**Finding a crystal with a chosen band gap among crystals that contain selenium**

The aim is to find, among 16 crystals that contain selenium, one whose band gap comes to 2.2 eV, within 0.1 eV. I ran HSE03 in VASP for one candidate at a time. I took the crystal structures as relaxed with PBEsol and did not relax them again.

Each candidate is listed below with its mean atomic mass, known in advance.

```
candidate	structure	mean atomic mass (u)
Mg4Se3S	P3m1	45.8
Mg2TeSe	R3m	63.8
MgSnPbSe3	P3m1	97.9
PtSe	P4_2/m	137.0
Hg4Te3Se	P-4m2	158.0
Li3SbSe3	R-3	54.2
CaZnSe2	P3m1	65.8
MgCd3Te2SeS	Pmm2	91.0
Cd4Se3S	P3m1	89.8
Mg4Te2SeS	Pmm2	57.9
IrSe2	Pa-3	116.7
Te2Se	C2	111.4
Cr2CdSe4	spinel	76.0
CdSnPbSe3	P3m1	112.5
Mg2SeS	R-3m	39.9
AlTlSe2	I4/mcm	97.3
```

The choice of candidates follows earlier results for crystals that contain selenium: there, those whose mean atomic mass is higher mostly have a band gap that is smaller.

I calculated MgCd3Te2SeS first. The result was 1.5 eV. Since the result was too low, the next candidate needed a lower mean atomic mass. I chose Mg2TeSe, with 63.8 u, and got 2.4 eV. A linear estimate from the last two results points to a mean atomic mass of about 69.8 u. Among those left, CaZnSe2 with 65.8 u comes closest, and its result was 2.2 eV. This crystal is the one I was looking for, so the search ends here.